**Finding the biaxial strain in the (001) plane that gives Bi4BrCl3O4 (Amm2) a chosen strain normal to the plane**

At what biaxial strain in the (001) plane does the strain normal to the plane of Bi4BrCl3O4 (Amm2) reach -4.15 %, within 0.50 %? Calculations with PBE+D3(BJ) in VASP answer this. The choice of setting is limited to -3, -1.5, +1.5 and +3 %.

We start at -3 % and get 4.82 %. So far the result is too high. We know that a crystal that is stretched in a plane usually gets thinner across it. That points to -1.5 %, which gives 2.35 %. Assuming a straight line through the last two runs, the target falls at about +2.4 %. The nearest setting, +3 %, gives -4.36 %. Close enough to the target of -4.15 %. The search ends after three runs.